# Choosing the biaxial strain in the (0001) plane that gives Al2Ga5InSe8 (P3m1) a target effective hole mass

We search for the biaxial strain in the (0001) plane that gives Al2Ga5InSe8 (P3m1) an effective hole mass of 0.223 mₑ within 0.010 mₑ. The effective hole mass is calculated with PBE+D3(BJ) in GPAW. Only the settings -3, -1.5, 0, +1.5 and +3 % are available for calculation.

Starting at +3 %, the result is 0.145 mₑ.

A value that is too low at the end of the range leaves only one direction open. This was the case for the first run. The next run used +1.5 %. The calculation gave 0.220 mₑ.

The target is met within the tolerance. The search ends with this run.